The search covers 13 crystals of space group Amm2, with the aim of finding a mean nearest-neighbour distance of 2.73 Å (tolerance 0.03 Å). Candidates were calculated one after another with PET-MAD-S 1.6 in UPET.

The candidates and their known values of mean atomic mass are given in the table below.

| candidate | mean atomic mass (u) |
|---|---|
| TiVWN3 | 54 |
| Zr2SnPbH6 | 51 |
| Zn4TeSeS2 | 67 |
| Nb6SiC2N3 | 54 |
| TaTlF8 | 54 |
| CsGeIBr2 | 98 |
| Hf3Ti2NbN6 | 67 |
| HfTiGe2 | 93 |
| Ti4Cu3Ag | 61 |
| Ga2W2BC | 88 |
| Ta2NbSbO10 | 53 |
| Sc2Ga3InN6 | 41 |
| Ta3NbO10 | 57 |

Within crystals of space group Amm2, earlier results link a higher mean atomic mass to a larger mean nearest-neighbour distance in most cases. The candidates were chosen on this basis.

Starting with Zr2SnPbH6, the mean nearest-neighbour distance comes out as 1.98 Å. The value lies below the target. Ga2W2BC, whose mean atomic mass is higher at 88 u, was calculated next and gives 2.23 Å. To raise the result, a candidate with a higher mean atomic mass was selected: CsGeIBr2, with 98 u. It gives 2.91 Å. From a straight line through the previous two results, the target corresponds to a mean atomic mass of about 95 u. HfTiGe2, at 93 u, is nearest among those left. Its result is 2.64 Å. The search ended without a match. From the results obtained and the selection rule, the target crystal is expected to have a mean atomic mass between 93 u and 98 u, but none of the untried candidates falls in this interval. The closest value was obtained for HfTiGe2, at 2.64 Å.